Calculations at the PBEsol level in GPAW were used to locate the share of Ag replaced by Pd at which ZnAg (R-3m) attains a lattice parameter c of 13.181 Å, to within 0.060 Å. Runs can be carried out only at 0, 25, 50, 75 and 100 %, with no intermediate settings.

A first calculation at 100 % gives a value of 11.988 Å.

With the first run placed at one end of the range of settings and its result too low, all remaining candidates lie on a single side. Among them, 50 % comes next, and it gives 12.523 Å.

The last step went in the right direction but not far enough, so we continued further to 25 %, which gives 12.938 Å.

According to a linear estimate from the last two runs, the target is reached at about 10 %. At 0 %, the closest available setting, we find 13.144 Å.

This agrees with the target of 13.181 Å within the tolerance, and the search therefore ends here.